The aim of this part of the work was to locate the strain along [1-100] under uniaxial stress for which the band gap of Ti2AlCuO6 (R3) equals 0.982 eV within a tolerance of 0.004 eV. The calculations were carried out with PBE+rVV10L in VASP. Prior to these calculations, the crystal structures were relaxed with PBE. Since runs are possible only at -3, -2, -1 and 0 %, the answer is restricted to these values.

At 0 %, the initial run gives 1.014 eV. With the first run at the edge of the range giving too high a value, the search could continue in one direction only, and the run at −2 % then gave 0.954 eV. From a linear estimate through the previous two runs, the target should lie at about −1.1 %. The closest setting that can be used is −1 %, and it gives 0.985 eV. The run at −1 % meets the target with a value of 0.985 eV, concluding the search after three runs.